### Control of the volume per atom of GaCuBr4 (C2/m) through the share of Br replaced by I

At which share of Br replaced by I does the volume per atom of GaCuBr4 (C2/m) come to 24.679 Å³, within 0.300 Å³? We answered this with PBE+D3(BJ) calculations in VASP. Only 0, 25, 50, 75 and 100 % are available as settings for the runs.

At 50 %, the result is 27.647 Å³. This is too high. To find the direction, we made a second run at 75 %, which gives 29.444 Å³. From a straight line through the last two results, the target lies at about 9 %. At 0 %, the closest setting, the value is 24.847 Å³. This meets the target within the tolerance. The search required three runs.